## Electronic permittivity as a selection criterion for crystals that contain aluminium

Among 10 crystals that contain aluminium, which one has an electronic permittivity of 8.95, to within 0.30? Candidates are calculated one after the other with PBEsol in VASP 6.6.1. The minimum direct gap of each candidate is known from earlier calculations and is listed below.

| candidate | structure | minimum direct gap (eV) |
|---|---|---|
| ScAlO3 | R-3 | 4.60 |
| Al2GaInP4 | Pmm2 | 1.52 |
| Al2CS | R3m | 1.68 |
| Al2Se2S | Imm2 | 2.09 |
| Al4GaP5 | Imm2 | 1.49 |
| MgAl2O4 | spinel | 5.23 |
| TaAlO4 | I4_1md | 2.57 |
| BaAl2B2O7 | R32 | 4.76 |
| Al2Ga3InP6 | P-4m2 | 1.33 |
| Al6MoO12 | R-3 | 2.53 |

Previous calculations on crystals that contain aluminium show a tendency for the electronic permittivity to be lower when the minimum direct gap is larger. This tendency informs the choice of the next candidate.

Al2CS is taken as the first candidate. The calculated electronic permittivity is 7.20. Since the result falls short of the target, the next candidate should have a smaller minimum direct gap. Al2Ga3InP6, at 1.33 eV, is selected and yields 10.02. Fitting a straight line to the last two points gives a minimum direct gap of roughly 1.46 eV for the target. Among the candidates left, Al4GaP5, with 1.49 eV, is closest. Its result is 8.74. The target of 8.95 is met by Al4GaP5, which gives 8.74. In total, three runs were required.